Runs with PET-OMAD-S+D3(BJ) in UPET 0.3.1 are used to locate the strain along [11-20] under uniaxial stress at which the uniaxial stress of WMoS4 (P-6m2) equals 5.3 GPa, within 0.6 GPa. Runs can be set up at -2.4, -1.2, +1.2 and +2.4 %. Intermediate settings are not possible.

Starting at −1.2 %, the result is −2.9 GPa.

So far the value is too low. The next run uses +1.2 %, chosen because more stretching needs more tensile stress. It gives 2.6 GPa.

Straight-line estimate: +2.4 %. Next run at the nearest available setting, +2.4 %. Result 5.3 GPa.

The target was 5.3 GPa, and this result is within tolerance. Done.